Finding the biaxial strain in the (001) plane that gives Sr2HfTiO6 (I4/m) a target density

The question addressed here is what biaxial strain in the (001) plane gives Sr2HfTiO6 (I4/m) a density of 6.64 g/cm³, to within 0.01 g/cm³. Each step is a calculation with PBEsol, carried out in GPAW. The available settings are limited to -1.5, -1, -0.5 and 0 %.

Starting at -0.5 %, the value obtained is 6.55 g/cm³. It is known that stretching a crystal usually lowers its density. As the value at this point was too low, -1 % was chosen next and returned 6.60 g/cm³. On a straight-line estimate the target falls at about -1.40 %, so the next run is at the nearest setting, -1.5 %. It gives 6.64 g/cm³. This is within the tolerance of the target, so the search ends here.